My goal was a density of 4.974 g/cm³ for SiGe4Sn3 (Cm), within 0.006 g/cm³, by adjusting the biaxial strain in the (001) plane. I did the calculations in the unnamed plane-wave code at the PBE level. The settings available to me are -1, -0.5, 0, +0.5 and +1 %, and nothing in between.

The first calculation was at 0 %. It came out at 5.023 g/cm³. The last result was too high, and since stretching a crystal usually lowers its density, +1 % was the sensible next setting. That run gave 4.959 g/cm³. The target lies between the results at 0 % and +1 %, so I tried +0.5 %, which is between them. It gave 4.991 g/cm³. I ended without a setting that works. +0.5 % and +1 % are adjacent settings whose results bracket 4.974 g/cm³, yet both miss the tolerance. +1 % comes closest at 4.959 g/cm³, and interpolating linearly puts the target near +0.77 %.